For MgZn2SnO4 (C2/m), the pressure giving a volume per atom of 11.4 Å³ within 0.1 Å³ is sought by calculation (PBE+D3(BJ), SIESTA). The calculations can be done at 0, 4, 8 and 12 GPa and at no other settings.

The first calculation, at 0 GPa, yields 11.8 Å³. Value too high at this point. Because pressure lowers the volume per atom, the correction points toward 8 GPa. Run at 8 GPa: 11.0 Å³. A straight line through the last two runs reaches the target at about 4.0 GPa. Nearest available setting 4 GPa: 11.4 Å³. That meets the target 11.4 Å³ within tolerance. Search stopped after three runs.

All runs described above are listed below in the order they were made.

| pressure (GPa) | volume per atom (Å³) |
|---|---|
| 0 | 11.8 |
| 8 | 11.0 |
| 4 | 11.4 |